What shear strain between [001] and [110] gives SrTiO3 (cubic perovskite) a minimum direct gap of 5.640 eV, within 0.010 eV? SOGGA11-X calculations in VASP provide the answer. These calculations use structures previously relaxed with HSE06. Calculations are available only at 0, +1.5, +3 and +4.5 %.

The search starts at 0 %, which gives 5.875 eV.
At the first setting, which lies at one end of those available, the value is too high. It follows that the next candidate is +1.5 %. This run gives 5.801 eV.
The last two runs, joined by a straight line, point to about +4.8 %. At +4.5 %, the nearest available setting, the value is 5.638 eV.
This meets the target of 5.640 eV within the tolerance after three runs.